I wanted to find the biaxial strain in its plane at which Ge2SeS (single layer) has an ionisation energy of 5.0 eV (tolerance 0.1 eV), so I ran GPAW 26.7.0 with PBE at several settings. The settings available to me are -2.4, -1.2, 0, +1.2 and +2.4 %, and nothing in between.

I started at 0 % and got 4.7 eV.

Since the value was too low and one run says nothing about the direction, I checked −2.4 % too and found 4.3 eV.

Wrong direction. On the other side, at +1.2 %, I got 4.8 eV.

A linear estimate from the two latest runs gives about +2.6 %. The nearest available setting is +2.4 %, and there the result was 5.0 eV.

This meets the target of 5.0 eV within the tolerance, and I ended the search after four runs.